### Finding the thickness of a film with (11-20) faces that gives Co2Ni2Pt (R3m) a chosen surface energy

At which thickness of a film with (11-20) faces does the surface energy of Co2Ni2Pt (R3m) reach 2.464 J/m² within 0.004 J/m²? Determined by calculations with PBEsol in VASP. Calculations can be run at 3.9, 5.1, 6.4 and 7.7 Å and at no other settings.

At 5.1 Å: 2.410 J/m². Too low, direction unknown from one run. Second run at 6.4 Å gives 2.408 J/m².

The step went the wrong way. Reversing to 3.9 Å gives 2.464 J/m². The search is complete after three runs, as this result lies within tolerance.